The objective is a band gap of 3.35 eV for Mg4ZnCdO6 (P2/m), to within 0.03 eV, by adjusting the pressure. Each run is an r2SCAN calculation in VASP. All crystal structures had been relaxed with PBEsol before the present calculations were made. Calculations are available only at the following settings: 0, 4, 8, 12 and 16 GPa.

The first run, at 0 GPa, gives 3.15 eV. The first run, at the extreme setting, fell short of the target. The search is thus confined to one side, and the next run, at 4 GPa, gives 3.28 eV. The linear estimate based on the last two runs is approximately 6.2 GPa. The closest setting that can be used is 8 GPa, and it yields 3.41 eV. The target of 3.35 eV lies between the results for the neighbouring settings 4 GPa and 8 GPa, but neither result is within the tolerance. The closest is 8 GPa, with 3.41 eV. A straight line between the two results reaches the target at about 6.2 GPa.